This entry searches 15 point defects in crystals that contain selenium for one with a change in volume per atom of -2.36 %, within 0.20 %. Candidates are calculated one by one with r2SCAN+rVV10 in VASP. Earlier calculations give the distance to the site's neighbours of each candidate:

| candidate | crystal structure | defect | mean distance to neighbours (Å) |
|---|---|---|---|
| TaWSe2S2 | P3m1 | Br-doped, cell of 24 atoms | 2.6194 |
| Ti4Te3Se3S2 | P3m1 | 6.25% Sb | 2.7362 |
| WSeS | P-6m2 | Cl-doped, cell of 24 atoms | 2.5500 |
| TiSnSe4 | P-3m1 | 25% Bi | 3.2510 |
| WMoSe2S2 | P-6m2 | N-doped, cell of 24 atoms | 2.0190 |
| W4TeSe3S4 | Pm | 12.5% Cr | 2.4034 |
| TaSnSe4 | P-3m1 | Nb-doped, cell of 24 atoms | 2.6460 |
| HfSe2 | CdI2 type | Pb-doped, cell of 27 atoms | 2.8332 |
| NbWSe4 | P-3m1 | Ta-doped, cell of 36 atoms | 2.5854 |
| Mo4Te7Se | P3m1 | I-doped, cell of 36 atoms | 2.7857 |
| PtSeS | P3m1 | 8.33% P | 2.3839 |
| NbMoTe2Se2 | P-6m2 | Sb-doped, cell of 24 atoms | 2.7776 |
| Mo2TeSe2S | P3m1 | I-doped, cell of 24 atoms | 2.7621 |
| GeSnSe2 | Pmn2_1 | 12.5% Al | 2.4855 |
| W3MoTe5Se3 | Pm | As-doped, cell of 24 atoms | 2.5611 |

In earlier data on point defects in crystals that contain selenium, candidates whose distance to the site's neighbours is larger mostly also have a change in volume per atom that is larger. The next pick relies on this.

The first candidate is TiSnSe4 with 25% Bi. Its change in volume per atom is 3.44 %.

Too high. Next is a crystal with a smaller distance to the site's neighbours, PtSeS with 8.33% P at 2.3839 Å. Result: -2.44 %.

This is the one that was looked for, with the target of -2.36 % met.